### Picking a crystal with a given minimum direct gap from crystals of space group I-4 that contain oxygen

Goal: among 11 crystals of space group I-4 that contain oxygen, find one whose minimum direct gap is 5.1 eV, allowing 0.1 eV either way. We run PBE in CP2K for one candidate at a time. All geometries were relaxed with PBEsol beforehand. The mean atomic mass is already known for every candidate, as listed below.

| candidate | mean atomic mass (u) |
|---|---|
| BaMgWMoO8 | 47.45 |
| ZrHfGeSnO8 | 49.09 |
| BPO4 | 17.63 |
| GaPO4 | 27.45 |
| ScHf2TaO8 | 59.24 |
| AlPO4 | 20.33 |
| BaSrZrTiO6 | 46.00 |
| LaScAlBiO6 | 51.58 |
| AlBiO4 | 49.99 |
| BaTiSnPbO6 | 60.71 |
| AgAuRe2O8 | 67.10 |

In earlier results for crystals of space group I-4 that contain oxygen, the crystals with a smaller minimum direct gap were mostly the ones with a higher mean atomic mass, so we use the mean atomic mass to guide the search.

1. The first candidate is AlPO4, and its minimum direct gap comes out as 5.8 eV.
2. Too high, so the next candidate should have a higher mean atomic mass. We take GaPO4 (27.45 u) and get 5.1 eV.

The result falls inside the tolerance, so this crystal is the one we were after.